The aim is to find the pressure at which the band gap of WMoSeS3 (P3m1) reaches 1.781 eV, to within 0.010 eV. Calculations with PBE0@PBE in GPAW are used for this. Before the calculations, the structures were relaxed using PBE+D3(BJ). Runs can be performed only at 0, 1, 2 and 3 GPa.

At 0 GPa, the first result is 1.863 eV.

The first run used a setting at one end of the available range, and its value was too high. Only settings on one side therefore remain, and the next is 2 GPa, which gives 1.715 eV.

From the last two runs, a linear estimate places the target at roughly 1.1 GPa. The run at 1 GPa, the nearest setting, yields 1.782 eV.

With 1.782 eV at 1 GPa, the target of 1.781 eV is reached after three runs.